## Finding a crystal with a chosen Young's modulus among crystals of three elements

Which of 13 crystals of three elements has a Young's modulus of 40 GPa, within 10 GPa? We calculate the Young's modulus for one candidate at a time. Each run uses PET-MAD-S 1.6 in UPET.

Previous calculations provide the volume per atom for all candidates. They are listed in the following table.

| candidate | structure | volume per atom (Å³) |
|---|---|---|
| NaMgF3 | Pnma | 11.1 |
| Cs4ZnCl6 | Im-3m | 41.9 |
| BaSrSi4 | C222_1 | 24.3 |
| Cd6Te5S | P-4m2 | 33.4 |
| KTlI2 | P-3m1 | 44.3 |
| Cs2IBr | P4/mmm | 44.6 |
| Al5As3P2 | Imm2 | 21.9 |
| Y2Sc3N5 | Immm | 12.7 |
| SrZnSi3 | I4mm | 19.0 |
| LiCu3Sn2 | P-3m1 | 17.9 |
| In3AsP2 | Pmn2_1 | 26.6 |
| HfMo2N3 | C2/m | 10.7 |
| Ca4TeSe3 | Pm-3m | 27.8 |

We know something about crystals of three elements from earlier results. When their volume per atom rises, their Young's modulus mostly falls. So a candidate with a larger volume per atom likely has a lower Young's modulus. The first candidate is BaSrSi4. Its Young's modulus comes out as 78 GPa. We are above the target. Next is Ca4TeSe3, with a larger volume per atom of 27.8 Å³. Its result is 80 GPa. Against the rule of thumb, Ca4TeSe3 moved the result away from the target. So the volume per atom does not explain everything. The search continues. We are above the target. Next is Cd6Te5S, with a larger volume per atom of 33.4 Å³. Its result is 36 GPa. This crystal meets the tolerance. The search ends after three runs.